Target: a mean nearest-neighbour distance of 2.66 Å for SnAsF (half-Heusler), within 0.01 Å. Setting varied: pressure. Method: PBEsol in VASP. Values are available at 0, 1.5, 3 and 6 GPa. Other settings have no entries.

First run: at 3 GPa, 2.63 Å. The current value is too low. The next setting is 0 GPa, because pressure usually brings the atoms closer together. The result is 2.66 Å. That is within the tolerance. In total the search took two runs.